Searching crystals that contain cadmium for a wanted band gap

We search 13 crystals that contain cadmium for a band gap of 1.4 eV, within 0.1 eV. Each candidate needs its own calculation. These use GLLB-SC in GPAW 26.7.0. Structure relaxation was done separately, with r2SCAN. The table below lists the candidates with their known mean atomic mass.

| candidate | structure | mean atomic mass (u) |
|---|---|---|
| ZnCd2HgS4 | Pm | 77.4 |
| CdSnO3 | C2/m | 55.8 |
| MgCdSe2 | R-3m | 73.7 |
| MgCdS2 | R-3m | 50.2 |
| MgZnCd4S6 | P3m1 | 61.0 |
| Cd4Bi6ICl | C2 | 155.5 |
| Cd2As3I | C2/c | 96.1 |
| MgCdSe2 | P3m1 | 73.7 |
| Zn2BeCdTe2Se2 | Cmm2 | 83.2 |
| ZnCdSe2 | P-4m2 | 83.9 |
| Zn2Cd2Se3S | Pm | 78.1 |
| Cd3HgSe4 | Pm | 106.7 |
| CdGeP2 | I-42d | 61.7 |

We know something about crystals that contain cadmium from earlier results. When their mean atomic mass rises, their band gap mostly falls. So a candidate with a higher mean atomic mass likely has a smaller band gap.

First comes MgCdS2. The calculated band gap is 2.9 eV. This is too high. So we pick a crystal with a higher mean atomic mass: Cd3HgSe4, with 106.7 u. It gives 0.8 eV. Draw a straight line through the last two points. It meets the target at a mean atomic mass of about 90.6 u. We take Cd2As3I, with 96.1 u, which gives 1.4 eV. The value agrees with 1.4 eV within the tolerance. So this crystal is the one we wanted.